**Reaching a chosen uniaxial stress in Ce2Al2SiGe (Imm2) by adjusting strain along [001] under uniaxial stress**

The question here concerns Ce2Al2SiGe (Imm2): what strain along [001] under uniaxial stress brings its uniaxial stress to 1.326 GPa, give or take 0.200 GPa? Calculations with PBE, carried out in GPAW, provide the answer. The settings available for the runs are limited to -2, -1, +1 and +2 %.

At -1 %, the initial run gives a value of -1.288 GPa. The result up to this point is too low. It is known that more stretching needs more tensile stress, so the setting has to be shifted accordingly, and with +1 % the calculation gives 1.200 GPa. With this result inside the tolerance, the search stops, having taken two runs in total.